**Matching a wanted electron affinity within films that contain gallium**

This section looks for an electron affinity of 4.51 eV, within 0.05 eV, among 10 films that contain gallium. We compute the electron affinity of each candidate separately, with HSE06 in VASP 6.6.1. A separate relaxation with PBE gave the crystal structures used here. The band gap of each candidate is known from earlier calculations. The values are listed below.

```
candidate,crystal structure,film,band gap (eV)
Al3Ga2As5(11-20),R3m,8.1 Å,1.76
GaP(110),zinc blende,5.8 Å,1.12
AlGaSbAs(11-20),P3m1,8.5 Å,1.79
Al2Ga2InAs5(010),Cm,8.2 Å,1.78
AlGa3O6(100),–,"12 Å, Al at the surface",4.09
AlGa2Sb2As(010),Imm2,6.4 Å,0.60
Ga2In2AsP3(11-20),R3m,4.1 Å,2.53
YSc2GaN4(110),–,"10 Å, Ga at the surface",0.93
ScGaN2(11-20),P3m1,10.2 Å,2.90
AlGaInAs3(100),Imm2,4.2 Å,2.16
```

Earlier results for films that contain gallium show that those with a larger band gap mostly have a smaller electron affinity. This guides the choice of candidate.

The first candidate is Ga2In2AsP3(11-20). Its electron affinity comes out at 3.35 eV. This is too low. So a crystal with a smaller band gap is next: YSc2GaN4(110), with a band gap of 0.93 eV. It gives 4.32 eV. A linear estimate from the last two results points to a band gap near 0.62 eV. The closest remaining candidate is AlGa2Sb2As(010) (0.60 eV). Its result is 4.53 eV. This crystal meets the target of 4.51 eV. No more candidates need testing.